In this exercise, the maximum zone-centre phonon frequency without LO shift of 15 crystals of space group P4mm is calculated one at a time with MACE-MPA-0 in MACE until one comes within 20 cm⁻¹ of 386 cm⁻¹. Known from earlier calculations, the mean nearest-neighbour distance of each candidate is given in the following table.

```
candidate,mean nearest-neighbour distance (Å)
Fe3Co3Ni4,2.4901
Zn3FeNi3Ge,2.5197
Ta4AsBr,2.8067
ZrTi2NbN4,2.1117
ZrPbSe3,2.6518
Al3Ni2Au3,2.5878
TiFeNiPt,2.5465
SrNbRu2Si2,2.5893
Al3Ni2Cu,2.4669
TiAlCu2,2.5803
Fe2Co2Ni3Pt,2.5238
WSeO6,1.7395
YSc4AlN6,2.1858
FeCo2Ni3,2.4808
BaZr2PbO6,2.2188
```

Earlier results for crystals of space group P4mm show that those with a larger mean nearest-neighbour distance mostly have a lower maximum zone-centre phonon frequency without LO shift, and this guides the choice.

1. First, ZrTi2NbN4 is calculated, giving 570 cm⁻¹.
2. With the value above the target, BaZr2PbO6 is chosen for its larger mean nearest-neighbour distance of 2.2188 Å. It yields 723 cm⁻¹.
3. Moving to BaZr2PbO6 took the value away from the target. Since mean nearest-neighbour distance does not tell the whole story, the search continues. Since the result is too high, we pick a crystal with a larger mean nearest-neighbour distance, namely SrNbRu2Si2 (2.5893 Å), and get 325 cm⁻¹.
4. A straight line through the last two results puts the target at a mean nearest-neighbour distance of about 2.5325 Å. Among the candidates left, Fe2Co2Ni3Pt comes nearest (2.5238 Å), and it gives 234 cm⁻¹.
5. Against the rule of thumb, Fe2Co2Ni3Pt takes the result further from the target. Clearly mean nearest-neighbour distance is not the only factor, and the search continues. With the value below the target, Al3Ni2Cu is chosen for its smaller mean nearest-neighbour distance of 2.4669 Å. It yields 377 cm⁻¹.

The search among the candidates therefore ends with this crystal, whose result lies within the tolerance.